# Picking a crystal from crystals of three elements by its Young's modulus

Which of 9 crystals of three elements has a Young's modulus of 233 GPa, within 7 GPa? We calculate the Young's modulus one candidate at a time with PET-OMAD-S in UPET.

The candidates and their volume per atom, as found in earlier calculations, are these:

| candidate | volume per atom (Å³) |
|---|---|
| La4P3Se (Pm-3m) | 27.044 |
| In4P3N (P-43m) | 22.599 |
| Nb6BiSb (Pm-3) | 18.348 |
| AlRh2W (P4/mmm) | 13.775 |
| WSiC2 (Cm) | 11.533 |
| GaInSe3 (P6_3/mmc) | 24.590 |
| CsLaSe2 (R-3m) | 35.003 |
| Mg6SeS5 (P-62m) | 17.979 |
| VAlC2 (P3m1) | 10.405 |

Earlier results for crystals of three elements point to a trend. A larger volume per atom mostly comes with a lower Young's modulus, so we pick candidates accordingly. First up is GaInSe3, which gives 44 GPa. Because the result is too low, WSiC2 is calculated next. Its volume per atom of 11.533 Å³ is smaller, and it yields 228 GPa. This is the crystal we were looking for, so the search ends here.